We sought the share of Ba replaced by La at which the lattice parameter a of BaS (rock salt) reaches 6.33 Å, within 0.01 Å, using PBEsol calculations in VASP. Runs can be carried out only at 0, 6.25, 12.5 and 25 %, with no intermediate settings.

Starting at 6.25 %, we obtain 6.29 Å. As the value falls short of the target and one run alone gives no indication of direction, we tried 25 % next and obtained 6.17 Å. The last step went in the wrong direction, so the next run was made on the other side, at 0 %, giving 6.33 Å. With this result inside the tolerance, the search stops, having taken three runs in total.

All runs described above are summarised below, listed in the sequence in which they were performed.

| share replaced (%) | a (Å) |
|---|---|
| 6.25 | 6.29 |
| 25 | 6.17 |
| 0 | 6.33 |